For H12C22SN2O2 (P-1), the question is at which pressure the lattice parameter c reaches 10.278 Å, within 0.020 Å. Calculations with rVV10 in the unnamed code answer it one run at a time. It helps to keep in mind that the calculations cover just 0, 1, 2, 3 and 4 GPa, and nothing beyond these settings.

We begin at 1 GPa, which gives 10.481 Å. The value so far is too high. Since pressure usually shortens the lattice parameters, the next setting to try is 2 GPa, on the side this points to. It gives 10.397 Å. The last two points, joined by a straight line, suggest about 3.4 GPa. So the next run is at 3 GPa, the nearest setting, with a result of 10.326 Å. If the result changed in a straight line, the target would lie at about 3.7 GPa. The run at 4 GPa, the nearest available setting, gives 10.269 Å. The search ends at 4 GPa, where the result of 10.269 Å meets the target, after four runs.